# GaP (zinc blende): biaxial strain in the (001) plane required for a target strain normal to the plane

For GaP (zinc blende), the biaxial strain in the (001) plane giving a strain normal to the plane of 2.1 % within 0.2 % is sought by calculation (LDA, ABINIT 10.8.3). Runs can be set up at -2.4, -1.2, +1.2 and +2.4 %. Intermediate settings are not possible.

The first calculation, at +1.2 %, yields -1.1 %. Current value: too low. Since a crystal that is stretched in a plane usually gets thinner across it, the next setting is -2.4 %. Result: 2.1 %. The target was 2.1 %, and this result is within tolerance. Done.